To find which of 14 point defects in crystals that contain silicon reaches a substitution energy of −0.90 eV within 0.10 eV, candidates are calculated in turn with PBE in Quantum ESPRESSO 7.5.

For each candidate, the change in volume per atom has been computed before. The following table lists these values.

| candidate | crystal structure | defect | change in volume (%) |
|---|---|---|---|
| CoNi2RuSi8 | P4/mmm | Al-doped, cell of 24 atoms | 3.4 |
| Si2GeN4 | Pm | O-doped, cell of 28 atoms | 1.3 |
| TaWSi2C4 | P3m1 | B-doped, cell of 32 atoms | 1.0 |
| Si5C | P3m1 | B-doped, cell of 24 atoms | −5.0 |
| W2MoSi6 | Immm | Zn-doped, cell of 27 atoms | 0.6 |
| V6Ni16Si7 | Fm-3m | Ge-doped, cell of 29 atoms | 1.2 |
| SiGeSn2 | R3m | Sb-doped, cell of 28 atoms | 0.3 |
| Si3Ge | P3 | As-doped, cell of 36 atoms | 0.0 |
| HfTiSi4 | P2/c | Nb-doped, cell of 24 atoms | 0.3 |
| WSiC2 | R3m | V-doped, cell of 28 atoms | −0.7 |
| RuSi | P2_13 | As-doped, cell of 32 atoms | 1.0 |
| Si5Sn | P3m1 | P-doped, cell of 24 atoms | −0.5 |
| Mg2SiSnN4 | I-4 | Bi-doped, cell of 32 atoms | 4.0 |
| TiSi4C5 | R3m | N-doped, cell of 40 atoms | −0.3 |

Among point defects in crystals that contain silicon, a larger change in volume per atom has mostly gone together with a higher substitution energy in earlier results, and the search uses this as a guide. For Al-doped CoNi2RuSi8, the first candidate, the result is 1.91 eV. Since the last result is too high, N-doped TiSi4C5 is chosen next for its smaller change in volume per atom of −0.3 %. The calculation gives −0.91 eV. This is the crystal the search was looking for, so no further candidates need to be checked.